Calculations with PBE, performed in VASP 6.6.1, are used to locate the shear strain between [100] and [010] at which TaNbO5 (Cm) has a minimum direct gap of 2.85 eV, within 0.01 eV. Within this study, a crystal can be computed at 0, +2.25, +4.5 and +6.75 % only.

An initial run is made at 0 %, and it gives 2.88 eV.

Since the first run already used an extreme setting and its result came out too high, there was no choice about the direction of the next step. That step was +2.25 %, with a result of 2.85 eV. The value is acceptably close to 2.85 eV, and no further runs are required.